# Formation energy across crystals that contain mercury: finding a suitable candidate

The task is to find which of 9 crystals that contain mercury has a formation energy of -1.0910 eV/atom, within 0.0200 eV/atom. The formation energy is computed with PBEsol in GPAW 26.7.0, one candidate at a time.

For each candidate the mean atomic mass is known in advance. The values are as follows.

| candidate | structure | mean atomic mass (u) |
|---|---|---|
| TiCu2HgS4 | I-42m | 63 |
| HgPb3Te3Se | P4/mmm | 160 |
| Mg3HgSeS3 | Pm | 56 |
| Zn2Cd2Hg2Se3S3 | Pm | 91 |
| Hg6Te5Se | Cm | 160 |
| CdHgS2 | Cm | 94 |
| ZnCdHg2S4 | Amm2 | 88 |
| Be4HgTe5 | I-4m2 | 87 |
| HgPbTeSe | P3m1 | 154 |

For crystals that contain mercury, previous results indicate that the formation energy mostly rises with the mean atomic mass: a higher mean atomic mass tends to mean a higher formation energy. The choice of candidate follows this trend. Run 1: CdHgS2, giving -0.4300 eV/atom. Too high. We move to a crystal with a lower mean atomic mass, namely Mg3HgSeS3 (56 u), which gives -1.0883 eV/atom. This crystal meets the target of -1.0910 eV/atom within the tolerance, so it is the one we were looking for, found after two runs.